The thickness of a film with (11-20) faces at which Si2GeC (P3m1) attains a chosen mean nearest-neighbour distance

For Si2GeC (P3m1), we searched for the thickness of a film with (11-20) faces that brings the mean nearest-neighbour distance to 2.000 Å, allowing a deviation of 0.004 Å, using PBEsol as implemented in the unnamed plane-wave code. Runs are available at 3.4, 5.1, 6.8 and 8.5 Å and at no other settings.

Our first calculation was done at 3.4 Å. It yields 1.920 Å. Because the first run was already at a limit of the range and came out too low, the remaining choices all fall on one side. 6.8 Å was next in line and produced 1.990 Å. The result moved toward the target without reaching it, so the next run goes further, to 8.5 Å. It yields 2.002 Å. This is within the tolerance of the target value, so the search ends here after three runs.